Finding the share of Zn replaced by Mg that gives ZnTe (zinc blende) the wanted density

At which share of Zn replaced by Mg does the density of ZnTe (zinc blende) reach 4.97 g/cm³, within 0.09 g/cm³? I ran PBE calculations in VASP to find out. For this check, the available settings are 0, 25, 50, 75 and 100 %, so the answer has to come from one of those.

At 75 % the result is 4.05 g/cm³. The value is below the target, but one run says nothing about the slope. A second run at 100 % gives 3.66 g/cm³.

A straight line through the last two runs reaches the target at about 16 %. The nearest available setting is 25 %, which gives 4.94 g/cm³. That is within the tolerance, so the search stops here.